The task: find, among 10 crystals with the rock-salt structure, one with an electron–phonon coupling constant of 0.623, to within 0.030. Each candidate is calculated separately with PBEsol in the unnamed code. We already know the Fermi velocity of every candidate from earlier calculations. Here they are.

\begin{tabular}{lr}
\hline
candidate & mean Fermi velocity (×10⁵ m/s) \\
\hline
LaSe & 6.720 \\
HfC & 5.982 \\
InTe & 10.100 \\
ZrB & 6.470 \\
SnP & 14.042 \\
HfB & 6.950 \\
InSe & 8.725 \\
GaTe & 11.817 \\
TiC & 5.573 \\
InP & 7.479 \\
\hline
\end{tabular}

Earlier results for crystals with the rock-salt structure show that a higher Fermi velocity mostly goes with a larger electron–phonon coupling constant. This guides the choice. The search begins with HfC, which gives 0.177. This is too low. So the next crystal should have a higher Fermi velocity. We take InTe, with Fermi velocity 10.100 ×10⁵ m/s. It gives 0.634. The result is within the tolerance of the target. We have found the crystal.